**Searching chlorine-doped crystals that contain sulfur for a chosen substitution energy**

This search goes through 13 chlorine-doped crystals that contain sulfur to find one whose substitution energy is 0.66 eV, within 0.06 eV. Candidates are run one at a time with PBE in VASP. The table below lists the distance to the site's neighbours of every candidate, as known from earlier calculations.

```
candidate	crystal structure	defect	mean distance to neighbours (Å)
SnPbSeS	Pmm2	Cl-doped, cell of 32 atoms	3.1398
MgHgS2	R3m	Cl-doped, cell of 28 atoms	2.8683
Be3Cd2TeS4	R3m	Cl-doped, cell of 30 atoms	2.6605
Zn6SeS5	P3m1	Cl-doped, cell of 48 atoms	2.5797
ZnCdSeS	P3m1	Cl-doped, cell of 32 atoms	2.7260
MgZn2HgS4	P3m1	Cl-doped, cell of 32 atoms	2.7394
NiS	NiAs type	Cl-doped, cell of 36 atoms	2.5561
Cd4HgS5	R3m	Cl-doped, cell of 30 atoms	2.9283
Cd3TeSeS	P3m1	Cl-doped, cell of 36 atoms	2.9181
Mg2TeS	Cm	Cl-doped, +2.4% biaxial strain in the (11-20) plane, cell of 32 atoms	2.8415
AgBiS	Pnma	Cl-doped, cell of 24 atoms	3.1108
Sn2TeS3	Ima2	Cl-doped, cell of 24 atoms	2.8893
Li5CuSO2	P4/mmm	Cl-doped, cell of 36 atoms	2.7706
```

For chlorine-doped crystals that contain sulfur, earlier results suggest that the substitution energy is mostly lower when the distance to the site's neighbours is larger. The choice of candidates follows this trend.

The first candidate is Cl-doped Be3Cd2TeS4, and its substitution energy comes out as 1.39 eV. Too high, so we choose a larger distance to the site's neighbours. The next candidate is Cl-doped MgHgS2 (2.8683 Å), which gives 0.16 eV. Fitting a straight line to the last two results places the target at a distance to the site's neighbours of about 2.7838 Å. Cl-doped Li5CuSO2, at 2.7706 Å, is the closest of those left, and its result is 0.68 eV. Its result is within the tolerance, so the search stops here with this crystal as the answer.